At which pressure does the density of Al2BN3 (P6_3mc) equal 3.39 g/cm³, within 0.01 g/cm³? The question is answered by r2SCAN calculations in GPAW. The setting can take only the values 0, 4, 8 and 12 GPa, and no others are available for calculation.

The first run, at 0 GPa, gives 3.28 g/cm³. At this stage the result was too low. It is known that pressure raises the density. Accordingly, the search moved to 4 GPa, where the calculated value was 3.33 g/cm³. A linear estimate from the last two runs places the target near 8.8 GPa. The closest available setting is 8 GPa, which gives 3.39 g/cm³. As this is within the tolerance of the target value, no further runs were made. The search required three runs.